The task is to find a crystal with a maximum zone-centre phonon frequency without LO shift of 235 cm⁻¹ among 10 crystals of two elements. A result within 20 cm⁻¹ counts. We run r2SCAN+SOC in the unnamed plane-wave code, one candidate at a time. The table below lists the volume per atom for each candidate. These values come from earlier calculations.

```
candidate           volume per atom (Å³)
InAs (zinc blende)                  28.5
InP (zinc blende)                   25.7
BN (wurtzite)                        5.9
HfO2 (P4_2/nmc)                     11.1
La3In (Cu3Au type)                  32.7
InSb (zinc blende)                  35.2
InN (zinc blende)                   15.6
TiN (rock salt)                      9.5
GaSb (zinc blende)                  28.8
ScTe (rock salt)                    25.5
```

We can use a trend seen in crystals of two elements. Those with a larger volume per atom mostly have a lower maximum zone-centre phonon frequency without LO shift.

We start with BN. The result is 1145 cm⁻¹. Above the target, so the next candidate should have a larger volume per atom. La3In, at 32.7 Å³, gives 98 cm⁻¹. Fit a straight line to the last two points. The target falls at a volume per atom of roughly 29.2 Å³. We pick GaSb (28.8 Å³), the nearest one left. We get 223 cm⁻¹. So this is the crystal that matches the target of 235 cm⁻¹. The search ends.